Identification among crystals of three elements of a crystal with a given band gap

The aim is to identify, among 14 crystals of three elements, one whose band gap equals 2.0 eV within 0.2 eV. Each candidate is calculated separately in GPAW using HSE06@PBE. The crystal structures had been relaxed with PBE before these calculations were performed. The following table lists the candidates together with their mean atomic mass, which is already known.

| candidate | structure | mean atomic mass (u) |
|---|---|---|
| Zn6Te5S | Cm | 88.53 |
| NaAlO2 | Fd-3m | 20.49 |
| Al2SbP | F-43m | 51.67 |
| ZrSiO4 | P2/c | 30.55 |
| MgWO4 | I4_1/amd | 45.36 |
| In2CdSe4 | I-42m | 93.99 |
| ZrSnO4 | P-4m2 | 45.66 |
| Al3InO6 | R3 | 29.18 |
| Cd2SiO4 | I4/mmm | 45.27 |
| ZnCd2S3 | P3m1 | 64.40 |
| TaBiO4 | Cmc2_1 | 75.65 |
| In4AsP3 | Amm2 | 78.39 |
| LiZnF3 | cubic perovskite | 25.86 |
| K5AuSb2 | R-3m | 79.50 |

In earlier results for crystals of three elements, those with a higher mean atomic mass have, for the most part, a smaller band gap. The selection of candidates takes this into account. The search begins with LiZnF3, for which the calculated band gap is 2.9 eV. That is too high, so the next candidate has a higher mean atomic mass: Cd2SiO4, at 45.27 u. It gives 1.9 eV. This lies within the tolerance around the target of 2.0 eV, so this crystal is the one sought. The search required two runs.